We seek, among 14 calcium vacancies, one with a defect formation energy of 9.631 eV (tolerance 0.300 eV). Candidates are calculated one by one with r2SCAN in VASP 6.6.1. Earlier calculations give the outward shift of the neighbours of each candidate, listed below.

\begin{tabular}{lrrr}
\hline
candidate & crystal structure & defect & mean outward shift of neighbours (Å) \\
\hline
Ca6SiBiN2 & Fm-3m & Ca vacancy, cell of 39 atoms & 0.147 \\
CaCo2P2 & I4/mmm & Ca vacancy, cell of 24 atoms & -0.004 \\
CaGa2Sb2 & R-3m & Ca vacancy, cell of 34 atoms & -0.035 \\
CaPb3 & Cu3Au type & Ca vacancy, cell of 31 atoms & -0.090 \\
CaCuSb & P6\_3/mmc & Ca vacancy, cell of 23 atoms & -0.022 \\
Ca2BrN & R-3m & Ca vacancy, cell of 27 atoms & 0.223 \\
CaAgAs & P-62m & Ca vacancy, cell of 26 atoms & -0.040 \\
SrCaTi2O6 & I-42m & Ca vacancy, cell of 39 atoms & 0.181 \\
CaSeO4 & I4\_1/a & Ca vacancy, cell of 23 atoms & 0.047 \\
Ca2Si & Pnma & Ca vacancy (3-fold site), cell of 23 atoms & 0.169 \\
CaPd2P2 & I4/mmm & Ca vacancy, cell of 24 atoms & -0.002 \\
CsCaH3 & cubic perovskite & Ca vacancy, cell of 39 atoms & 0.103 \\
SrCa & P4/mmm & Ca vacancy, cell of 31 atoms & 0.016 \\
CaRh2B2 & Fddd & Ca vacancy, cell of 29 atoms & 0.007 \\
\hline
\end{tabular}

Earlier results for calcium vacancies show that those with a larger outward shift of the neighbours mostly have a higher defect formation energy. This guides the choice. We begin with the Ca vacancy in CaCo2P2, which gives 3.285 eV. Too low. We therefore take the Ca vacancy in SrCaTi2O6, whose outward shift of the neighbours is larger (0.181 Å), and obtain 9.527 eV. That is close enough to the target, so this crystal is the answer.